Which biaxial strain in the (110) plane gives ZnCu2O4 (I4_1/amd) a volume per atom of 11.349 Å³, within 0.010 Å³? Runs with CHGNet 0.3.0 in the chgnet package are carried out until this is settled. The setup permits calculations at -1, 0, +1 and +2 %, and no other values can be chosen.

At +1 %, the calculation yields 11.520 Å³. Because the current value is too high and stretching a crystal usually gives it more volume, the setting is moved accordingly. The run at 0 % gives 11.433 Å³. A linear estimate from the last two runs places the target near -1.0 %. We therefore run at -1 %, the closest setting available, and obtain 11.352 Å³. Since this is within the tolerance, the search is complete.